We are looking among 13 crystals that contain silicon for one with a minimum direct gap of 1.0 eV, give or take 0.2 eV. Candidates are calculated one by one with PBEsol in VASP. We already have the formation energy of every candidate from earlier calculations. The table sums it up.

| candidate | structure | formation energy (eV/atom) |
|---|---|---|
| HfSi4GeN8 | I-4 | -1.010 |
| Si4Ge5Sn | I-4m2 | 0.045 |
| WSi2O6 | C222 | -2.317 |
| ZrSiGeN4 | I2_12_12_1 | -0.938 |
| Mg4SiSnO8 | C2/m | -2.570 |
| Ga4SiSnO10 | Amm2 | -2.010 |
| Si10GeSn | Cm | 0.051 |
| Hf2SiGeO8 | C2/m | -2.854 |
| SiP2O7 | P6_3/m | -2.439 |
| Zn2SiGeAs4 | Pc | -0.135 |
| Si3Ge2Sn | Imm2 | 0.084 |
| Mg2SiH2O5 | Imm2 | -2.335 |
| HfSiO4 | P2 | -3.101 |

Earlier work on crystals that contain silicon gives a useful rule of thumb: higher formation energy, mostly smaller minimum direct gap. That is what steers the next pick.

1. Starting with ZrSiGeN4, we get a minimum direct gap of 2.9 eV.
2. Since the value is too high, we try Si3Ge2Sn, which has a higher formation energy of 0.084 eV/atom. Result: 0.2 eV.
3. The straight line through the two most recent results hits the target at about -0.219 eV/atom in formation energy. Nearest remaining is Zn2SiGeAs4, at -0.135 eV/atom, giving 0.6 eV.

No hit this time. With a target of 1.0 eV and the rule we searched by, the formation energy we need lies between -0.938 eV/atom and -0.135 eV/atom, and none of the untried candidates falls inside it. This is after three runs. The closest value on record is Zn2SiGeAs4's, 0.6 eV.